The question is which of the 14 films that contain gallium reaches an ionisation energy of 5.31 eV within 0.06 eV. Each candidate gets its own calculation with HSE06 in VASP. The geometries come from an earlier relaxation with PBEsol. The candidates and their band gaps from earlier calculations are listed in the table.

```
candidate         crystal structure                     film  band gap (eV)
VGaC2(11-20)                 P6_3mc                    8.2 Å            1.1
AlGa2SbAs2(100)                Imm2                    8.3 Å            1.4
Ga5Sb3As2(100)                    –   8 Å, As at the surface            1.4
AlGa2In2P5(010)                Imm2                    4.0 Å            2.5
Ga3In3SbAs5(100)                  –  12 Å, Sb at the surface            1.7
Ga4InP5(11-20)                  R3m                    7.8 Å            1.9
GaIn4As4P(100)                I-4m2                    4.2 Å            1.9
Sc2AlGaN4(110)               P4/mmm                   10.8 Å            1.5
GaAs(110)               zinc blende                    6.0 Å            0.8
Al2Ga2InP5(100)               I-4m2                    7.8 Å            1.8
Al4GaAs5(100)                   I-4                    9.0 Å            1.1
Ga3SbAsP(11-20)                P3m1                    4.1 Å            2.1
Ga2BiSb(110)                      –   9 Å, Bi at the surface            0.9
GaInO3(10-10)              P6_3/mmc                   11.5 Å            2.5
```

For films that contain gallium, earlier results link band gap and ionisation energy. A larger band gap usually comes with a higher ionisation energy. The next candidate is chosen on this basis. The search starts with Ga4InP5(11-20). The result is 5.76 eV. The value is too high. So the next pick is Sc2AlGaN4(110), whose band gap is smaller, at 1.5 eV. It gives 4.39 eV. A straight line through the last two results puts the target at a band gap of about 1.8 eV. Of the candidates left, Al2Ga2InP5(100) is closest, at 1.8 eV. It gives 5.79 eV. A linear estimate from the last two results gives a band gap of about 1.7 eV. The nearest remaining candidate is Ga3In3SbAs5(100), with 1.7 eV. Its result is 5.26 eV. This crystal meets the target of 5.31 eV. The search stops here.